The following question is considered: at which pressure is a density of 12.162 g/cm³ obtained for HfTa2SiC2 (P-3m1), within 0.030 g/cm³? It is answered by calculations with r2SCAN in VASP. The settings open to calculation are restricted to 0, 2.5, 5 and 10 GPa.

The search is begun at 5 GPa, where 12.427 g/cm³ is obtained.

Because the current result is too high and pressure raises the density, the search proceeds to 0 GPa. The value found there is 12.160 g/cm³.

This value lies within the tolerance of the target, so the search is concluded after two runs.

If the runs are interpolated, exactly 12.162 g/cm³ corresponds to about 0.04 GPa.